# Strain along [001] under uniaxial stress as a control on the volume per atom of HfTiO4 (P2_1)

For HfTiO4 (P2_1), we search for the strain along [001] under uniaxial stress that yields a volume per atom of 10.997 Å³ within 0.010 Å³, running PET-OMat-S calculations in UPET. Runs are available at 0, +1, +2 and +3 % and at no other settings.

The search starts at +2 %, where the result is 10.938 Å³.

The search now has a value that is too low. Because stretching a crystal usually gives it more volume, it turns to +3 %, and this run produces 11.004 Å³.

This value, 11.004 Å³ at +3 %, meets the target, and the search stops.

Between the runs, an interpolation places the exact value of 10.997 Å³ at about +2.89 %.